Calculations with PBEsol in GPAW were used to find the share of N replaced by As at which the density of InN (rock salt) is 7.376 g/cm³, within 0.080 g/cm³. There are no runs outside 0, 25, 50, 75 and 100 %, so intermediate settings cannot be checked.

The initial calculation at 75 % gives 7.116 g/cm³. Too low. With a single point the direction is unknown, so a second run at 100 %: 6.985 g/cm³. A straight line through the last two runs hits the target at about 25 %. The nearest available setting is 25 %, which gives 7.817 g/cm³.

With the target between the values at 25 % and 75 %, a run at 50 % gives 7.372 g/cm³. This meets the target within the tolerance. Total: four runs. The exact value 7.376 g/cm³ lies at about 49.8 %, by interpolation between runs.